Search among crystals of space group I4/mmm that contain oxygen for a specified effective electron mass

An effective electron mass of 0.305 mₑ, within 0.030 mₑ, was sought among 9 crystals of space group I4/mmm that contain oxygen by calculating one candidate at a time with GLLB-SC in GPAW 26.7.0. Relaxation of the crystal structures had been carried out with PBEsol before these calculations. The following table gives the band gap of the candidates, taken from earlier calculations.

```
candidate	band gap (eV)
Bi2SO2	2.005
Mg2ZnO3	4.513
Ba4As2O	1.905
Rb2HgO2	4.680
Bi2SeO2	1.707
Ca4Sb2O	2.094
Ba2SnO4	5.205
Cs2HgO2	4.521
BaO2	5.395
```

Among crystals of space group I4/mmm that contain oxygen, a larger band gap has been found in earlier results to go mostly with a larger effective electron mass, and the choice of candidates was guided accordingly.

1. The search was begun with Rb2HgO2, for which 0.991 mₑ was obtained.
2. A crystal with a smaller band gap was needed after this high value, and Ba4As2O, at 1.905 eV, was calculated, giving 0.306 mₑ.

This crystal is thus the one that was looked for, and no further candidates were calculated.